We look for the isotropic strain that brings the pressure of Si (diamond) to 8.38 GPa, allowing a tolerance of 0.50 GPa. The calculations use r2SCAN in the unnamed plane-wave code. Since calculations could be done at -3, -2.5, -2, -1.5, -1 and -0.5 % only, the question must be answered among these values.

The first run, at -2 %, gives 6.66 GPa.

The value so far is too low. Since compressing the lattice raises the pressure, the next setting to try is -2.5 %, which gives 8.62 GPa.

That is close enough to 8.38 GPa, and the search stops after two runs.